A crystal with an extinction coefficient at 589 nm of 3.93 within 0.20 is sought among 13 crystals of three elements. The calculations, performed one candidate at a time, employ PBEsol in VASP.

The following table gives the band gap of the candidates, taken from previous calculations.

```
candidate         structure  band gap (eV)
Li3BiO4               I-43m          1.151
TiAlNi6                Pmm2          0.000
AlCuS2                   P1          0.821
ZnCuO2                 P3m1          0.000
CdSnSe                 Cmme          0.000
CdSiAs2               I-42d          0.580
AlCuS2               Pmn2_1          0.360
NdGaO3     cubic perovskite          0.000
CeGaO3     cubic perovskite          0.000
HfPbO3     cubic perovskite          2.393
CdWSe4                 Pnc2          0.000
SiC2N4                Pn-3m          4.214
ZrHf2N2                 R3m          0.000
```

As earlier results for crystals of three elements show, candidates whose band gap is larger usually have an extinction coefficient at 589 nm that is lower. The search is steered by this trend.

The first candidate is SiC2N4, with a calculated extinction coefficient at 589 nm of 0.00. The value lies below the target. The next candidate, Li3BiO4, has a smaller band gap of 1.151 eV and gives 0.49. The result being too low, the search proceeds to TiAlNi6, whose band gap of 0.000 eV is smaller. It returns 3.95. With this result, the desired crystal has been found after three runs in total.